At which strain along [0001] under uniaxial stress does the density of Ta2Si3C5 (P3m1) reach 6.941 g/cm³, within 0.004 g/cm³? Calculations with PBE in VASP answer this. Calculations are available only at the following settings: -0.75, 0, +0.75 and +1.5 %.

We start at −0.75 % and obtain 7.025 g/cm³.

The value so far is too high. Since stretching a crystal usually lowers its density, the next run moves to +0.75 %, which gives 6.970 g/cm³.

Drawing a straight line through the last two results puts the target near +1.54 %. At the nearest setting, +1.5 %, the result is 6.942 g/cm³.

The search is complete, since the result now meets the target of 6.941 g/cm³ within the tolerance. It used three runs.